This study identifies, by calculation, the strain along [001] under uniaxial stress required for the band gap of BaP2H4O4 (Ccce) to equal 4.652 eV within 0.004 eV. All runs use LDA as implemented in ABINIT. The calculations employ structures relaxed in advance with r2SCAN+D3(BJ). The settings considered here are limited to -1, -0.5, 0, +0.5 and +1 %.

At 0 %, the first run returns 4.635 eV. The value so far is below the target. To establish the direction of change, a second run is made at +1 %, returning 4.590 eV. From a linear estimate through the last two points, the target should lie at roughly -0.38 %. At -0.5 %, the closest available setting, we obtain 4.655 eV. The target is reproduced within the tolerance, and the search terminates at this point.

All calculations are summarised in the following table, in chronological order.

```json
[
  {"strain (%)": 0, "band gap (eV)": 4.635},
  {"strain (%)": 1, "band gap (eV)": 4.590},
  {"strain (%)": -0.5, "band gap (eV)": 4.655}
]
```